Which of 13 crystals that contain selenium has a Young's modulus of 75 GPa, within 2 GPa? The Young's modulus is calculated for one candidate at a time with r2SCAN in GPAW 26.7.0.

For each candidate, earlier calculations provide the volume per atom:

```
candidate           volume per atom (Å³)
Pb4SeS3 (Pmmm)                     27.27
ZnHgTeSe (Pmm2)                    28.75
BaLi2Se2 (I4/mmm)                  23.35
CdSe (zinc blende)                 28.73
ZnSe (zinc blende)                 22.59
ZnHgSeS (Pmm2)                     24.24
SnSe (rock salt)                   27.18
Ga2SiSe (I-42d)                    23.32
ZnCd3Se4 (P-43m)                   27.12
Zn2HgTe2Se (I-4m2)                 28.53
LaSe (rock salt)                   28.43
NbAg3Te3Se (R3m)                   32.14
MgCdHgSe3 (P3m1)                   28.26
```

Earlier results for crystals that contain selenium show that those with a larger volume per atom mostly have a lower Young's modulus. This guides the choice of candidates.

A first calculation, for SnSe, yields a Young's modulus of 81 GPa. Too high. Moving to a larger volume per atom, the next choice is MgCdHgSe3 (28.26 Å³), which yields 41 GPa. Next is Pb4SeS3, with a volume per atom of 27.27 Å³, closest among the remaining candidates to the estimate of 27.34 Å³ from a straight line through the last two results. It gives 79 GPa. For a target of 75 GPa, the expected volume per atom range is 27.27 Å³ to 28.26 Å³, given the results so far and the rule that steered the search. Among the candidates not yet tried, none lies in it. The closest computed value is 79 GPa, belonging to Pb4SeS3.